Selection of a crystal with a required mean nearest-neighbour distance from crystals that contain palladium

This entry records the search for a crystal, among 10 crystals that contain palladium, with a mean nearest-neighbour distance of 2.861 Å, within 0.020 Å. The mean nearest-neighbour distance is calculated with MACE-MPA-0 in MACE, one candidate at a time.

The table below gives the known mean atomic mass for every candidate.

| candidate | structure | mean atomic mass (u) |
|---|---|---|
| Co3Pd3Si2Ge | Pm | 69.43 |
| Au6PdPt | P4/mmm | 185.41 |
| Cu3Pd | P4/mmm | 74.26 |
| NiPdPt2Si2Ge2 | Pm | 94.59 |
| YPdSn | half-Heusler | 104.68 |
| ZrPdSi | P-62m | 75.24 |
| CoNi4Pd8Pt3 | R3m | 108.14 |
| Pd4SiGe3 | Pm | 83.96 |
| FeNi2Pd | Pmm2 | 69.91 |
| PdSi2 | Pnnm | 54.20 |

In earlier results for crystals that contain palladium, those with a higher mean atomic mass have, for the most part, a larger mean nearest-neighbour distance. The selection of candidates takes this into account.

Calculated first, Pd4SiGe3 gives a mean nearest-neighbour distance of 2.503 Å. With the value too low, CoNi4Pd8Pt3 is chosen next for its higher mean atomic mass of 108.14 u. The calculation returns 2.617 Å. Too low. The search turns to Au6PdPt, whose mean atomic mass of 185.41 u is higher, and finds 2.905 Å. The search ends here without a match. Judging by the results obtained so far and by the rule that guided the search, the crystal sought should have a mean atomic mass between 108.14 u and 185.41 u, yet none of the candidates not yet computed falls within that interval. The closest value found was that of Au6PdPt, at 2.905 Å.